To find the crystal among 10 films with (11-20) faces whose electron affinity is 3.869 eV, within 0.100 eV, the candidates were calculated one by one with VASP 6.6.1 at the HSE06 level. The geometries were not relaxed as part of these calculations, but had been relaxed beforehand with PBE. For each of the candidates, the band gap had already been calculated previously, and the values are listed below.

```
candidate         crystal structure    film  band gap (eV)
B2PN(11-20)                    P3m1   4.3 Å           1.08
Al4GaSb5(11-20)                 R3m   8.8 Å           1.35
Al2AsP(11-20)                  P3m1  11.9 Å           2.32
AlGaInAs3(11-20)               P3m1   8.3 Å           1.81
BeTe(11-20)                wurtzite   8.0 Å           3.22
In3SbP2(11-20)                 P3m1   4.4 Å           2.20
KYS2(11-20)                    R-3m   6.1 Å           2.85
Cd2AsCl(11-20)                 P3m1   6.7 Å           1.72
YAl3N4(11-20)                  P3m1   6.5 Å           3.18
ZnGeN2(11-20)                   R3m   8.1 Å           1.26
```

Previous results for films with (11-20) faces reveal a tendency for a larger band gap to accompany a smaller electron affinity, and the candidates were chosen with this in mind.

The first calculation was done for BeTe(11-20), and the result is 2.863 eV.

This is too low, so the next candidate should have a smaller band gap: In3SbP2(11-20), with a band gap of 2.20 eV, which gives 3.394 eV.

Drawing a straight line through the last two results, the target would be reached at a band gap of about 1.29 eV, so the nearest remaining candidate, ZnGeN2(11-20) (1.26 eV), was calculated next and gives 4.912 eV.

A linear estimate from the last two results places the target near a band gap of 1.91 eV. Among the candidates left, AlGaInAs3(11-20) is closest at 1.81 eV, and its result is 3.706 eV.

A straight line through the last two results puts the target at a band gap of about 1.74 eV. Of the remaining candidates, Cd2AsCl(11-20) comes closest with 1.72 eV, and it gives 3.926 eV.

This is close enough to the target of 3.869 eV, so this crystal is the one that was sought, found after five runs.